**Matching a chosen mean nearest-neighbour distance within crystals that contain tantalum**

Which of these 8 crystals that contain tantalum comes to a mean nearest-neighbour distance of 2.18 Å within 0.03 Å? Candidates are taken one at a time, with PBE calculations in VASP 6.6.1. The mean atomic mass of every candidate is already known and is listed below.

```
candidate  structure  mean atomic mass (u)
LuScTa2O8         P2                    59
TaCrN2        P4/mmm                    65
HfTaCN           R3m                    96
Ta2Nb3P5        Amm2                    80
HfTiTa2O8       Cmmm                    60
Ta2CuPt       P4/mmm                   155
Ta2CoW       Heusler                   151
ScTa2AlO8       Imm2                    47
```

Previous results suggest that, for crystals that contain tantalum, the mean nearest-neighbour distance is mostly larger where the mean atomic mass is higher. Candidates are picked with this in mind. First up is LuScTa2O8, which gives 1.98 Å. Below target, hence a candidate with a higher mean atomic mass: Ta2Nb3P5, with 80 u, giving 2.54 Å. The last two results, joined by a straight line, point to a mean atomic mass of about 66 u. Running TaCrN2 (65 u), the nearest remaining, gives 2.13 Å. No match found over three runs. The search rule, taken with the results to date, points to a mean atomic mass between 65 u and 80 u for the crystal we are after. None of the candidates not yet tried lies in that interval. The closest was TaCrN2, at 2.13 Å.